# Crystals that contain mercury: search by maximum zone-centre phonon frequency without LO shift

The task is to find, among 11 crystals that contain mercury, one with a maximum zone-centre phonon frequency without LO shift within 10.0 cm⁻¹ of 606.9 cm⁻¹. Each candidate requires a separate PET-OMat-S calculation in UPET 0.3.1. Earlier calculations give the following values of bulk modulus for the candidates.

| candidate | bulk modulus (GPa) |
|---|---|
| Zn4HgS5 (R3m) | 64.20 |
| CaFe4HgO8 (R3m) | 123.19 |
| Zn5HgS6 (Pm) | 65.06 |
| MgHg3Te2Se2 (P3m1) | 36.80 |
| NaGaHg2Se3S (Cm) | 36.58 |
| Cd4Hg2Se3S3 (P3m1) | 47.20 |
| Be3HgSe2S2 (R3m) | 65.74 |
| Zn5HgTe6 (Pm) | 40.69 |
| Mg3Hg3Te5Se (P3m1) | 34.92 |
| Mg4Hg2Te4SeS (C2) | 37.62 |
| Li4NiHg2Sn (R3m) | 47.86 |

For crystals that contain mercury, earlier results indicate that the maximum zone-centre phonon frequency without LO shift is mostly higher where the bulk modulus is higher. The search uses this as a guide.

Run 1: Zn5HgS6, 325.6 cm⁻¹.

Too low. Next: CaFe4HgO8, with a higher bulk modulus (123.19 GPa). Result: 641.2 cm⁻¹.

The result exceeds the target. The next candidate has a lower bulk modulus: Be3HgSe2S2 (65.74 GPa), giving 602.0 cm⁻¹.

This crystal is the one sought, and the search ends after three runs.